### Which biaxial strain in the (0001) plane gives MoS2 (P6_3/mmc) the wanted minimum direct gap

At which biaxial strain in the (0001) plane does MoS2 (P6_3/mmc) have a minimum direct gap of 2.446 eV, within 0.020 eV? The calculations below, done with HSE06 in Quantum ESPRESSO, answer this. Before these calculations, the structures were relaxed with PBE+D3(BJ), a different method. We can only run the calculations at -1, 0, +1 and +2 %.

The first run, at 0 %, gives 2.311 eV. That is too low, and one run does not show which way to go, so the second run is at +1 %. It gives 2.181 eV. The linear estimate from the last two runs is about −1.0 %. The closest setting available is −1 %, giving 2.443 eV. This meets the target of 2.446 eV within the tolerance, and the search stops after three runs.